Determination of the biaxial strain in the (0001) plane that gives BaLiP (P-62m) the required minimum optical phonon frequency

The aim is to find the biaxial strain in the (0001) plane at which the minimum optical phonon frequency of BaLiP (P-62m) reaches 71.34 cm⁻¹, within 1.00 cm⁻¹. This is determined by calculations with MACE-MPA-0 in MACE. Runs can be carried out at 0, +0.8, +1.6 and +2.4 % only.

At +1.6 %, the starting point, the calculation returns 55.61 cm⁻¹.

The value falls short of the target, but one run alone does not indicate the direction of change. A second calculation at +0.8 % gives 64.02 cm⁻¹.

The straight line through the two latest results crosses the target at about +0.10 %. Accordingly, the next run is made at 0 %, the closest available setting. It gives 70.76 cm⁻¹.

The deviation from 71.34 cm⁻¹ is within the tolerance. The search is therefore complete after three runs.